At which pressure does the volume per atom of Hf3BC2 (I4/mmm) come to 12.42 Å³, within 0.04 Å³? We answer this with PBE calculations in Quantum ESPRESSO. The workflow supports runs at 0, 4, 8, 12 and 16 GPa and at no other settings.

To begin with, we calculate at 16 GPa and get 12.22 Å³. So far the result is too low. We know that pressure lowers the volume per atom, and that points the search toward 8 GPa. The run with 8 GPa gave 12.60 Å³. Drawing a straight line through the last two results puts the target at about 11.8 GPa. We run at 12 GPa, the closest setting available, and get 12.40 Å³. With that, the result is within the tolerance and the search is done.